This section searches 10 crystals of space group Cm for a density of 3.699 g/cm³, within 0.300 g/cm³. Calculations are done individually with SIESTA, using LDA. The table below gives the mean atomic mass for each candidate.

<table>
<tr><th>candidate</th><th>mean atomic mass (u)</th></tr>
<tr><td>CrW3O12</td><td>49.72</td></tr>
<tr><td>Ge7Sn</td><td>78.39</td></tr>
<tr><td>ReMoSe4</td><td>99.67</td></tr>
<tr><td>Ga3SbAs2P2</td><td>67.84</td></tr>
<tr><td>In4AsN3</td><td>72.03</td></tr>
<tr><td>TaW3Mo2</td><td>154.06</td></tr>
<tr><td>Al5Ru3Mo3</td><td>66.00</td></tr>
<tr><td>YAl3B2N6</td><td>22.96</td></tr>
<tr><td>Sc2InBiO6</td><td>50.97</td></tr>
<tr><td>NbW2CN2</td><td>83.44</td></tr>
</table>

Earlier results for crystals of space group Cm show that those with a higher mean atomic mass mostly have a higher density. This guides the choice of candidates.

The search starts with Ga3SbAs2P2, which gives 5.163 g/cm³. Too high. Moving to a lower mean atomic mass, the next run is Sc2InBiO6 (mean atomic mass 50.97 u), with a result of 6.916 g/cm³. Sc2InBiO6 moved the result away from the target. The mean atomic mass is evidently an incomplete guide, and the search continues. Since the value is above the target, YAl3B2N6 is chosen next for its lower mean atomic mass of 22.96 u. It yields 3.699 g/cm³. This crystal is the one sought, and the search ends.